Screening crystals of space group P4/mmm for a target maximum zone-centre phonon frequency without LO shift

To find which of 9 crystals of space group P4/mmm reaches a maximum zone-centre phonon frequency without LO shift of 528 cm⁻¹ within 20 cm⁻¹, candidates are calculated in turn with PET-OMat-S in UPET.

The mean nearest-neighbour distance of each candidate is already known from earlier calculations and is listed in the table below.

| candidate | mean nearest-neighbour distance (Å) |
|---|---|
| Hf2AlCu | 2.84 |
| CrWO6 | 1.90 |
| NiAg | 2.70 |
| Li3La | 3.20 |
| Mg6AgAu | 3.01 |
| BaSc2ZrO6 | 2.16 |
| FeSi2 | 2.35 |
| VNi2RuSi8 | 2.38 |
| K4SrSe2I2 | 3.24 |

Previous work on crystals of space group P4/mmm indicates that a larger mean nearest-neighbour distance usually accompanies a lower maximum zone-centre phonon frequency without LO shift. This relation helps decide which candidate to try next.

The first calculation, for Hf2AlCu, yields a maximum zone-centre phonon frequency without LO shift of 283 cm⁻¹.

Since the last result is too low, FeSi2 is chosen next for its smaller mean nearest-neighbour distance of 2.35 Å. The calculation gives 533 cm⁻¹.

This crystal meets the requirement, and the search is complete after two runs.